The search covers 9 crystals that contain antimony. Target: a maximum zone-centre phonon frequency without LO shift of 581.66 cm⁻¹, within 7.00 cm⁻¹. Each run is one PBEsol calculation in CP2K 2026.2 for one candidate. Earlier calculations give the mean nearest-neighbour distance of each candidate:

```
candidate     structure  mean nearest-neighbour distance (Å)
SnSb2O6           P-31m                                2.110
GaSbAsP             R3m                                2.505
MnPdSb     half-Heusler                                2.680
SbSe3            P4/mmm                                2.829
Bi2SbS3           P-3m1                                2.925
Al2SbAs          P4/mmm                                2.775
TaFeSb     half-Heusler                                2.564
GaIn2Sb2P         I-4m2                                2.639
TiFeSb     half-Heusler                                2.570
```

Among crystals that contain antimony, earlier results link mean nearest-neighbour distance and maximum zone-centre phonon frequency without LO shift: those with a larger mean nearest-neighbour distance mostly have a lower maximum zone-centre phonon frequency without LO shift. This helps us pick. We calculate Al2SbAs first. It gives 265.76 cm⁻¹. This is too low. So the next crystal should have a smaller mean nearest-neighbour distance. We take SnSb2O6, with mean nearest-neighbour distance 2.110 Å. It gives 586.19 cm⁻¹. That matches the target. The search stops here.